Among 11 crystals with the zinc-blende structure, we look for a lattice parameter a of 5.99 Å within 0.04 Å. Candidates are run one after another with BLYP+D3(BJ) in VASP. Each candidate's mean atomic mass is known beforehand and given below.

```
candidate  mean atomic mass (u)
MgS                          28
CaSe                         60
NdTe                        136
HgSe                        140
BP                           21
CuI                          95
HgS                         116
HgTe                        164
CdTe                        120
CdS                          72
InP                          73
```

Guiding the search is a trend seen earlier in crystals with the zinc-blende structure, whose members with a higher mean atomic mass mostly show a larger lattice parameter a.

1. The first candidate is InP, with a lattice parameter a of 5.91 Å.
2. Below target, so we choose a higher mean atomic mass. CuI (95 u) gives 5.98 Å.

Here the search ends, since this is the crystal that was looked for.